Selecting from crystals of space group Cm by formation energy

Calculations with LDA in Quantum ESPRESSO are run on 8 crystals of space group Cm in turn. The aim is a formation energy of -0.340 eV/atom. The tolerance is 0.050 eV/atom. The table below gives the known mean nearest-neighbour distance of each candidate. The values are taken from earlier calculations.

```json
[
  {"candidate": "In2Cd3SnO8", "mean nearest-neighbour distance (Å)": 2.0943},
  {"candidate": "Rh5Mo", "mean nearest-neighbour distance (Å)": 2.6331},
  {"candidate": "Hf3Nb3CrN7", "mean nearest-neighbour distance (Å)": 2.1108},
  {"candidate": "Zr3HfC2N2", "mean nearest-neighbour distance (Å)": 2.2712},
  {"candidate": "W3Si4Ge2", "mean nearest-neighbour distance (Å)": 2.5883},
  {"candidate": "Ga3AlAs4", "mean nearest-neighbour distance (Å)": 2.4276},
  {"candidate": "AlGa2P3", "mean nearest-neighbour distance (Å)": 2.3380},
  {"candidate": "Al2Ga3P5", "mean nearest-neighbour distance (Å)": 2.3390}
]
```

Earlier results cover crystals of space group Cm. They show that a larger mean nearest-neighbour distance mostly comes with a higher formation energy. The workflow uses this to pick candidates. The first candidate is Al2Ga3P5. Its formation energy comes out as -0.485 eV/atom. The value is too low. Ga3AlAs4 is calculated next, because its mean nearest-neighbour distance of 2.4276 Å is larger. The result is -0.341 eV/atom. The sought crystal has been found. No further candidates are checked.